**Tuning the strain normal to the plane of MgZnO2 (P3m1) by biaxial strain in the (0001) plane**

The question is: what biaxial strain in the (0001) plane brings the strain normal to the plane of MgZnO2 (P3m1) to 1.0 %, to within 0.2 %? The calculations use LDA in VASP. The available settings are -2, -1, +1 and +2 %. Values between them cannot be run.

We start at -2 %. The result is 2.2 %. At this point the result is too high. It is known that a crystal that is stretched in a plane usually gets thinner across it. Applying this, the next setting is +1 %, and the run gives -1.3 %. A linear estimate from the last two runs puts the target near -1.0 %. We use the closest available setting, -1 %. It gives 1.1 %. The result meets the target of 1.0 % within the tolerance. The search stops here.